We now ask at which share of Ge replaced by Si the lattice parameter a of VGe3 (Pm-3n) reaches 5.0055 Å, to within 0.0020 Å, and we answer this with calculations using PBEsol in GPAW. We should keep in mind that runs are possible only at 0, 4.17, 8.33 and 16.67 %.

Starting at 0 %, we obtain 5.0188 Å. The first run was made at one end of the range of settings, and its value came out too high. Only settings on one side of it are left to try, so we turn next to 8.33 %, which gives 4.9945 Å.

Fitting a straight line to the last two points, we expect the target at about 4.6 %, so the next run is at 4.17 %, the nearest available setting. It yields 5.0047 Å. The result therefore lies close enough to the target of 5.0055 Å, and we stop after three runs.